Among 15 crystals that contain tin, a crystal is sought whose electronic permittivity equals 3.832 to within 0.060. Candidates are calculated one after the other with r2SCAN+D3(BJ) in the unnamed code. Prior to these calculations, all structures were relaxed with r2SCAN.

Values of the band gap, known from earlier calculations, are tabulated below for all candidates.

| candidate | band gap (eV) |
|---|---|
| GeSnO4 (I4_1md) | 1.917 |
| CsSnBr3 (Pnma) | 2.840 |
| Mg2GeSnO6 (R3) | 4.018 |
| Si3SnO8 (C2) | 4.269 |
| Cs2Sn2Br5Cl (Pmc2_1) | 2.840 |
| Cs4Sn4Br5Cl7 (Pm) | 3.232 |
| CsSnCl3 (Pnma) | 3.474 |
| SnO2 (C2/m) | 1.832 |
| MgSnO3 (R-3) | 3.541 |
| Ge3SnO8 (Immm) | 2.090 |
| GeSn3O8 (Immm) | 1.775 |
| Si2GeSnO8 (P1) | 3.919 |
| SiGe2SnO8 (C2) | 3.665 |
| Cs4Sn4BrCl11 (Pm) | 3.373 |
| SnO2 (rutile) | 1.776 |

For crystals that contain tin, earlier results indicate that the electronic permittivity is mostly lower where the band gap is larger. The choice of the next candidate follows this.

For Cs4Sn4BrCl11, the first candidate, the calculated electronic permittivity is 3.436. As the value falls short of the target, the next candidate is chosen with a smaller band gap. This is CsSnBr3 (2.840 eV), which yields 3.809. This crystal is the one looked for, and no further candidates need to be examined.